Calculations with PBE in GPAW were used to find at which biaxial strain in the (0001) plane the density of KSbN2O8 (R-3) came to 3.510 g/cm³, within 0.010 g/cm³. The settings open to the runs were limited to -3, -1.5, 0, +1.5 and +3 %.

The starting point was 0 %, where the value came out as 3.558 g/cm³. The value so far was too high. Since stretching a crystal usually lowers its density, the next run used +3 %, which gave 3.460 g/cm³.

The straight line through the two latest points met the target at about +1.5 %. At +1.5 %, the nearest available setting, the result was 3.508 g/cm³. This met the target within the tolerance. In all, three runs were made.